Selection of crystals of space group Cm by minimum direct gap

The question considered here is which of 14 crystals of space group Cm has a minimum direct gap of 0.5 eV, within 0.1 eV. The minimum direct gap is calculated for one candidate at a time with PBEsol in the unnamed code.

Previous calculations have established the formation energy of all candidates. The values are collected in the table that follows.

\begin{tabular}{lr}
\hline
candidate & formation energy (eV/atom) \\
\hline
Mg2Zn4Te3S3 & -0.71 \\
Al2GaInSe6 & -0.59 \\
Sc2GeSnO7 & -2.52 \\
AlGa4SbAs4 & -0.28 \\
In5BP6 & -0.13 \\
Y3AlO6 & -3.31 \\
YAlGa2O6 & -2.56 \\
NaLi2Sc3N3Cl3 & -1.66 \\
Zn3CdSe4 & -0.63 \\
Sc3AlInN5 & -1.39 \\
AlGaInP3 & -0.38 \\
Mg5CdO6 & -2.39 \\
Y3Al2GaIn2N8 & -0.84 \\
AlGa5P6 & -0.44 \\
\hline
\end{tabular}

The choice follows a trend seen in earlier results for crystals of space group Cm, in which a higher formation energy mostly goes with a smaller minimum direct gap.

1. The first candidate is YAlGa2O6, for which the minimum direct gap comes out as 3.0 eV.
2. The value lies above the target. The search therefore turns to AlGaInP3, whose formation energy of -0.38 eV/atom is higher, and obtains 1.6 eV.
3. Since the value is too high, In5BP6 is calculated next, its formation energy (-0.13 eV/atom) being higher. The result is 0.6 eV.

Since this result is within the tolerance, the crystal in question is the one looked for.